This search aimed to find the biaxial strain in the (100) plane that brings the minimum direct gap of Ga3AlAs4 (I-42m) to 1.503 eV, within 0.010 eV. All runs used HSE06@PBE in GPAW. All calculations started from structures that had been relaxed with r2SCAN. The possible settings were 0, +0.5, +1 and +1.5 %, and runs were restricted to these.

We started at 0 %, which gave 1.587 eV.

After the first run at the end of the range gave too high a value, the only settings left were on one side of it. We ran +0.5 % next. The result was 1.506 eV.

This was within the tolerance, so the search ended after two runs.